### A crystal with a set maximum zone-centre phonon frequency without LO shift, sought among elemental crystals

The task is to find, among 9 elemental crystals, a crystal whose maximum zone-centre phonon frequency without LO shift is 493.7 cm⁻¹, with a tolerance of 10.0 cm⁻¹. Each candidate is calculated in turn using RPBE in VASP.

Previous calculations provide the mean nearest-neighbour distance of each candidate, and the table below gathers them together.

| candidate | mean nearest-neighbour distance (Å) |
|---|---|
| Si (I4_1/amd) | 2.495 |
| Si (P6_3/mmc) | 2.375 |
| Cu (hcp) | 2.602 |
| Si (diamond) | 2.380 |
| C (diamond) | 1.554 |
| Ge (diamond) | 2.518 |
| Sn (diamond) | 2.913 |
| Ag (hcp) | 2.975 |
| Li (hcp) | 3.099 |

Within elemental crystals, earlier calculations suggest that a larger mean nearest-neighbour distance usually comes with a lower maximum zone-centre phonon frequency without LO shift. That tendency guides which candidate is tried next. We start with Ge. Its maximum zone-centre phonon frequency without LO shift is 267.2 cm⁻¹. Since the value falls short of the target, the next candidate should have a smaller mean nearest-neighbour distance. This is Si (P6_3/mmc), at 2.375 Å, which yields 494.0 cm⁻¹. Since this agrees with 493.7 cm⁻¹, the crystal sought has been found, after two runs.